### Selection from crystals of space group P4/mmm that contain carbon by Fermi velocity

Among 8 crystals of space group P4/mmm that contain carbon, one with a Fermi velocity of 8.01 ×10⁵ m/s within 0.10 ×10⁵ m/s is searched for. Each candidate is calculated in turn with PBE using Quantum ESPRESSO 7.5. Prior to these calculations, the structures had been relaxed with PBEsol.

The mean atomic mass, already known for each candidate, is listed below.

```json
[
  {"candidate": "HfTaC2", "mean atomic mass (u)": 95.87},
  {"candidate": "Zr2CN", "mean atomic mass (u)": 52.12},
  {"candidate": "HfTiCN", "mean atomic mass (u)": 63.09},
  {"candidate": "Ti2CN", "mean atomic mass (u)": 30.44},
  {"candidate": "Ta2CN", "mean atomic mass (u)": 96.98},
  {"candidate": "Nb2CN", "mean atomic mass (u)": 52.96},
  {"candidate": "ZrTiC2", "mean atomic mass (u)": 40.78},
  {"candidate": "TaWC2", "mean atomic mass (u)": 97.20}
]
```

Earlier results for crystals of space group P4/mmm that contain carbon show that those with a higher mean atomic mass mostly have a higher Fermi velocity. This is used to guide the choice of candidates.

The first candidate is Ti2CN, with a Fermi velocity of 6.09 ×10⁵ m/s. The result is too low. HfTiCN, whose mean atomic mass is higher at 63.09 u, follows and gives 6.57 ×10⁵ m/s. Too low. A higher mean atomic mass is chosen next, that of HfTaC2 (95.87 u), which yields 8.01 ×10⁵ m/s. The search among the crystals ends here, since this one fulfils the condition.